# Finding the share of Sc replaced by Pb for a target lattice parameter a in ScS (rock salt)

For ScS (rock salt), the share of Sc replaced by Pb is varied until the lattice parameter a reaches 5.768 Å, within 0.040 Å. Each value comes from PBEsol in VASP. The calculations can be run at 0, 25, 50, 75 and 100 % and at no other settings.

The first run, at 100 %, gives 5.903 Å. 50 % is tried next and gives 5.572 Å. It was the only direction left, because the first run used an extreme setting and its value was too high. A linear estimate from the last two points puts the target near 80 %. We run at 75 %, the closest setting, and get 5.755 Å. This is within tolerance: 75 % gives 5.755 Å against a target of 5.768 Å, after three runs.